Task: find the pressure at which NiRu3 (Immm) has a lattice parameter a of 2.7422 Å ± 0.0005 Å, using PBEsol in GPAW 26.7.0. No setting other than 0, 1.5, 3 and 4.5 GPa can be run.

We start at 0 GPa and obtain 2.7491 Å. So far the result is too high, and pressure usually shortens the lattice parameters. The search therefore moves to 1.5 GPa and obtains 2.7457 Å.

A linear estimate based on the last two runs gives about 3.0 GPa. The closest setting available is 3 GPa, with 2.7423 Å. That meets the target 2.7422 Å within the tolerance. Search complete after three runs.